# Hunting for a particular lattice parameter a among crystals of space group P-4m2

Calculations with Stillinger-Weber in LAMMPS 22 Jul 2025, made one candidate at a time, are used to find which of 17 crystals of space group P-4m2 reaches a lattice parameter a of 4.50 Å, within 0.02 Å. The candidates and their known values of mean atomic mass are these:

| candidate | mean atomic mass (u) |
|---|---|
| Zn2SeS | 60 |
| Zn2TeS | 73 |
| Zn6SeS5 | 53 |
| Hg4Te3Se | 158 |
| Zn6Te4SeS | 84 |
| HgCdSe2 | 118 |
| Zn3CdS4 | 55 |
| Cd2SeS | 84 |
| Hg6SeS5 | 120 |
| ZnCd2HgSe4 | 101 |
| ZnHg3Te4 | 147 |
| Zn3CdTe4 | 102 |
| Cd3HgTe4 | 131 |
| Zn4Se3S | 66 |
| ZnCd2HgS4 | 77 |
| Hg2TeS | 140 |
| Zn6Te3SeS2 | 77 |

Earlier results for crystals of space group P-4m2 show that those with a higher mean atomic mass mostly have a larger lattice parameter a as well, which helps to guide the choice.

1. The first candidate is Zn6SeS5, with a lattice parameter a of 3.86 Å.
2. To bring the value up, the next choice has a higher mean atomic mass: Hg4Te3Se, at 158 u, giving 4.50 Å.

This crystal is the one the search set out to find.